### Selecting from crystals of three elements by effective electron mass

Aim of this series: pick out, from 9 crystals of three elements, a crystal with an effective electron mass of 0.623 mₑ within 0.010 mₑ, calculating one candidate at a time with r2SCAN in VASP 6.6.1. Structures used here came from an earlier relaxation with PBE.

The band gap of each candidate was already known from earlier calculations:

| candidate | band gap (eV) |
|---|---|
| CdPdO2 (Pmna) | 1.111 |
| PbZrO3 (Amm2) | 3.097 |
| YAlO3 (cubic perovskite) | 3.379 |
| BaSr3O4 (Pm-3m) | 2.925 |
| Al4As3N (I-42m) | 1.089 |
| HfSiO4 (Pmc2_1) | 5.265 |
| Mg5SeS4 (R3m) | 3.293 |
| In2SeS (Pmn2_1) | 1.572 |
| Si2SnO6 (C222) | 3.757 |

Guide for the choice: in earlier results for crystals of three elements, those with a larger band gap mostly also had a larger effective electron mass.

First candidate: CdPdO2. Its effective electron mass came out as 0.584 mₑ.

To bring the value up toward the target, a larger band gap was tried: In2SeS, at 1.572 eV, which gave 0.345 mₑ.

For In2SeS, the result moved away from the target, against the expected trend. The band gap alone did not settle it. The search was continued. Result too low. Moved to a larger band gap with Si2SnO6 (3.757 eV): 0.626 mₑ.

The value fell within the tolerance, so the search ended with this crystal.